We look for the share of In replaced by Al at which GaInAs2 (Cm) has a lattice parameter c of 7.0373 Å, within 0.0100 Å, and run r2SCAN calculations in GPAW 26.7.0 to find it. For this question, the data set offers runs at 0, 33.3, 66.7 and 100 % and nowhere else.

The search begins at 100 %, which gives 6.9551 Å. The search opens at the extreme setting, and the result falls short of the target. Settings on one side are all that is left, and the next run, at 66.7 %, yields 7.0373 Å. The result is close enough to the target, and no further run is needed.